For MnI2 (CdI2 type), we search for the pressure that gives a lattice parameter a of 3.86 Å, with a tolerance of 0.01 Å. The calculations use LDA in CP2K. Calculations are limited to this set: 0, 2, 4, 6 and 8 GPa.

At 0 GPa, our first calculation gives 4.03 Å. We know that pressure usually shortens the lattice parameters. With the current value too high, that points towards 4 GPa, and the run there gives 3.92 Å.

Drawing a straight line through the last two results, the target lies near 6.2 GPa. The nearest available setting, 6 GPa, gives 3.87 Å. That falls within the tolerance, so the search is finished.

For reference, here are all of the runs in the order they were carried out.

| pressure (GPa) | a (Å) |
|---|---|
| 0 | 4.03 |
| 4 | 3.92 |
| 6 | 3.87 |